# Finding the pressure that gives La2YScO6 (Amm2) a chosen density

For La2YScO6 (Amm2), we want the pressure that gives a density of 6.187 g/cm³ within 0.030 g/cm³. Calculations with PET-MAD-S 1.6 in UPET settle this. Runs are possible only at the following settings: 0, 5, 10 and 15 GPa.

We start at 0 GPa and obtain 5.617 g/cm³.
The current result is too low. We know that pressure raises the density, so we move to 5 GPa, and the value there is 5.829 g/cm³.
A straight line through the two latest results hits the target at about 13.4 GPa. The closest setting is 15 GPa, with a result of 6.198 g/cm³.
This result is close enough to 6.187 g/cm³, so we stop here.